Goal for Ga3As2P (Imm2): find the shear strain between [010] and [100] at which its minimum direct gap reaches 1.551 eV, within 0.006 eV. We calculate this with GLLB-SC in GPAW. The structures used here were relaxed with PBEsol first. The available settings are limited to 0, +1.12, +2.25 and +3.38 %, and the answer must be sought among these.

We started at +3.38 % and got 1.509 eV.

Since the first run already used an extreme setting and its value was too low, the search can only move one way. +2.25 % is next and gives 1.553 eV.

That is within the tolerance, so the search stops here after two runs.

By interpolation between runs, 1.551 eV exactly would sit at about +2.30 %.